Exercise: which of 11 crystals of three elements has a volume per atom of 22.2 Å³, within 0.5 Å³? The volume per atom is calculated one candidate at a time with PBE in GPAW 26.7.0.

The candidates and their known mean atomic masses:

| candidate | structure | mean atomic mass (u) |
|---|---|---|
| CoNi2Si6 | P-3m1 | 38.31 |
| VMo3P4 | Pmm2 | 57.84 |
| Li2AlIn | Heusler | 38.92 |
| GaInTe2 | R-3m | 109.94 |
| Zn4TeS3 | P-43m | 60.66 |
| CoAgSn2 | Pmn2_1 | 101.06 |
| Ge4Sn3C3 | Cm | 68.27 |
| Si3Ge5Sn2 | R3m | 68.48 |
| NiPdGe2 | Pmn2_1 | 77.59 |
| Sc4InN5 | Immm | 36.47 |
| Al2RhRu | P2/m | 64.49 |

For crystals of three elements, earlier results indicate that the volume per atom is mostly larger where the mean atomic mass is higher. The choice of candidates follows this trend. A first calculation, for Si3Ge5Sn2, yields a volume per atom of 25.1 Å³. This result is too high. A crystal with a lower mean atomic mass is tried next. That is Zn4TeS3, with a mean atomic mass of 60.66 u. It gives 22.3 Å³. The search therefore ends with this crystal.